**Search over the pressure for a target volume per atom of CoNi2Si6 (I4/mmm)**

The aim of this part was to find the pressure at which the volume per atom of CoNi2Si6 (I4/mmm) reached 12.80 Å³, within 0.02 Å³. To answer this, calculations were run with CHGNet 0.3.0 in the chgnet package. The only settings at which runs could be carried out were 0, 1.5, 3, 4.5 and 6 GPa.

The first setting tried was 4.5 GPa, and the result was 12.68 Å³. At this point the value was too low. From physics, pressure lowers the volume per atom. Following this, 1.5 GPa was run next and gave 12.91 Å³. From a straight line through the two most recent runs, the target lay at about 2.9 GPa. The next run was made at 3 GPa, the nearest available setting, and gave 12.80 Å³. Since this lay within the tolerance, no further runs were needed, and three runs had been made in total.

For reference, the runs from this section were collected in the following table in the order they were made.

```json
[
  {"pressure (GPa)": 4.5, "volume per atom (Å³)": 12.68},
  {"pressure (GPa)": 1.5, "volume per atom (Å³)": 12.91},
  {"pressure (GPa)": 3, "volume per atom (Å³)": 12.80}
]
```